The question considered here is which biaxial strain in the (111) plane gives Fe3Ni (Cu3Au type) a density of 9.170 g/cm³, to within 0.040 g/cm³. It is answered with PBEsol calculations carried out in VASP 6.6.1. The set of settings at which calculations were possible is limited to -3.6, -2.4, -1.2 and 0 %.

At -1.2 %, the initial run yields 9.073 g/cm³. At this stage the result is too low. It is known that stretching a crystal usually lowers its density, and the search therefore moves to -3.6 %. This setting gives 9.441 g/cm³. With the target bracketed by the runs at -3.6 % and -1.2 %, the next calculation is made at -2.4 %, within that interval, yielding 9.253 g/cm³. The search ends without a suitable setting. Although 9.170 g/cm³ lies between the results for -2.4 % and -1.2 %, which are adjacent among the available settings, both fall outside the tolerance. Of these, -2.4 % comes closest, giving 9.253 g/cm³, and a straight line between the two results would reach the target near -1.8 %.